Selecting among films with (11-20) faces by electron affinity

Among 14 films with (11-20) faces, we searched for one with an electron affinity of 3.397 eV, within 0.100 eV, calculating the electron affinity with PBEsol in VASP 6.6.1 for one candidate at a time. For each candidate, the band gap had been obtained in earlier calculations. These values are shown below.

| candidate | crystal structure | film | band gap (eV) |
|---|---|---|---|
| MgTiBi2O6(11-20) | R-3 | 5.6 Å | 3.093 |
| CdHg2Te3(11-20) | P3m1 | 9.2 Å | 0.827 |
| Bi2TeSe(11-20) | R-3m | 4.7 Å | 0.243 |
| KNaI2(11-20) | R-3m | 4.7 Å | 3.684 |
| CaMgS2(11-20) | R-3m | 3.8 Å | 2.643 |
| LaGdO3(11-20) | P3m1 | 7.6 Å | 2.678 |
| Sc2AlInN4(11-20) | R-3m | 7.9 Å | 0.743 |
| AlBPN(11-20) | R3m | 6.3 Å | 1.306 |
| LaAgO2(11-20) | R-3m | 7.6 Å | 2.531 |
| Al5Sb4As(11-20) | R3m | 8.6 Å | 0.693 |
| AlInO3(11-20) | R3m | 6.5 Å | 1.691 |
| Ba2PCl(11-20) | R-3m | 4.6 Å | 1.361 |
| Zn3Te2Se(11-20) | P3m1 | 4.2 Å | 2.402 |
| Mg2ZnO3(11-20) | P-3m1 | 7.5 Å | 1.205 |

Candidates were chosen according to earlier findings for films with (11-20) faces, in which a larger band gap mostly accompanied a smaller electron affinity.

The search started with CaMgS2(11-20) and obtained 2.426 eV. Since the value fell short of the target, the next candidate was chosen with a smaller band gap. The calculation for Ba2PCl(11-20) (1.361 eV) yielded 1.617 eV. With Ba2PCl(11-20), the result moved in the wrong direction, which indicated that the band gap was not all that counted. Further candidates were calculated. To raise the result, we selected Bi2TeSe(11-20), whose band gap of 0.243 eV was smaller, and obtained 4.241 eV. The last two results, joined by a straight line, pointed to a band gap of about 0.603 eV. Among those left, Al5Sb4As(11-20) was closest at 0.693 eV, and it gave 4.273 eV. Against the expected tendency, Al5Sb4As(11-20) gave a value further from the target. The band gap was therefore not the only factor, and the search went on. To lower the result, we selected Mg2ZnO3(11-20), whose band gap of 1.205 eV was larger, and obtained 3.466 eV. This crystal was accordingly the one sought, and no further candidates were examined after five runs.